### The strain normal to the plane of Si3N4 (P31c) as the biaxial strain in the (0001) plane is varied

In this exercise we ask at which biaxial strain in the (0001) plane the strain normal to the plane of Si3N4 (P31c) reaches −0.45 %, within 0.08 %. We answer the question with PBE calculations in VASP 6.6.1. The calculations in this exercise can only be run at the following settings: -1.5, -0.75, +0.75 and +1.5 %.

Our first run is at +1.5 %, and it comes out at −0.77 %.

Since the value is too low and a crystal that is stretched in a plane usually gets thinner across it, there is no need to test settings on the other side. The next run, at +0.75 %, produces −0.40 %.

That is close enough to the target of −0.45 %, and the search stops after two runs.

For an exact value of −0.45 %, interpolation between the runs gives a setting of about +0.851 %.